One candidate at a time, the shear modulus of 12 crystals that contain copper is calculated with PET-MAD-S 1.6 in UPET 0.3.1 until one comes to 29.15 GPa, within 1.00 GPa.

From earlier calculations, the volume per atom values are as follows.

| candidate | structure | volume per atom (Å³) |
|---|---|---|
| GaCuTeS | Aem2 | 22.867 |
| NaY2CuS4 | Cmcm | 21.688 |
| CaCuAuSn2 | P2/c | 22.843 |
| In4Cu | Ccce | 23.185 |
| Cu2HgSnSe4 | I-4 | 24.740 |
| AlCuSeS | R3m | 20.070 |
| Cs2CuBiI6 | P4/mmm | 42.883 |
| ZnCu2SnSe2S2 | C2 | 21.459 |
| ZnCu6 | R-3m | 11.770 |
| Mg3Cu5 | Amm2 | 14.288 |
| BaCuTe2 | P4/nmm | 30.806 |
| Cu2AgPt | I4/mmm | 13.904 |

Earlier results for crystals that contain copper show that those with a larger volume per atom mostly have a lower shear modulus. This guides the choice.

The first candidate is ZnCu6, with a calculated shear modulus of 49.93 GPa. This is too high, so the next candidate has a larger volume per atom: Cu2HgSnSe4, with 24.740 Å³. It gives 19.40 GPa. Linear estimate: volume per atom about 20.598 Å³. Nearest remaining candidate: AlCuSeS, at 20.070 Å³. Result: 28.80 GPa. This is the crystal that was looked for, after three runs.